I looked for the share of Al replaced by In at which AlSiCN (P3m1) has a mean nearest-neighbour distance of 1.850 Å, within 0.002 Å. The runs used PBEsol in VASP. The calculations can only be done at 0, 33.3, 66.7 and 100 %, so those are the values to pick from.

The starting point was 33.3 %, which gave 1.866 Å. That was above the target, and one run can't show the direction. A second run at 100 % gave 1.897 Å. The value moved away from the target, so I turned around. A run at 0 % gave 1.850 Å. This lies within the tolerance of the target. The search took three runs.